# Finding the biaxial strain in the (001) plane that gives Si3SnO8 (P2/m) a prescribed in-plane stress

The question to be answered is at which biaxial strain in the (001) plane the in-plane stress of Si3SnO8 (P2/m) reaches -6.72 GPa, within 0.70 GPa. It is answered by calculations with MACE-MPA-0 in MACE. It is assumed that runs are possible at -1.6, -0.8, +0.8 and +1.6 % and at no other settings.

A starting value of 6.82 GPa is obtained at +1.6 %. The next setting is fixed by the observation that more stretching needs more tensile stress. As the present value is too high, the run is made at -0.8 %. It gives -3.56 GPa. If the last two points are joined by a straight line, the target is met at roughly -1.53 %. At -1.6 %, the nearest setting that can be used, the result is -7.17 GPa. Since this lies within the tolerance, no further run is needed.